# How I found the strain along [11-20] under uniaxial stress for a chosen transverse strain in KNbO3 (R3m)

I wanted to find the strain along [11-20] under uniaxial stress at which KNbO3 (R3m) has a transverse strain of 0.678 %, give or take 0.060 %, and used PBEsol in VASP to get there. Keep in mind that I can only compute at -2, -1, +1 and +2 %.

First I tried +2 %. That gives -0.466 %. The current value is too low. I went to +1 % because a crystal that is stretched in one direction usually shrinks across it, and that run returned -0.306 %. The last step helped but wasn't enough, so I went further to -2 %, which comes out at 0.719 %. This is close enough to 0.678 %, so no further runs were needed. An interpolation between the runs puts the exact value of 0.678 % at about -1.88 %.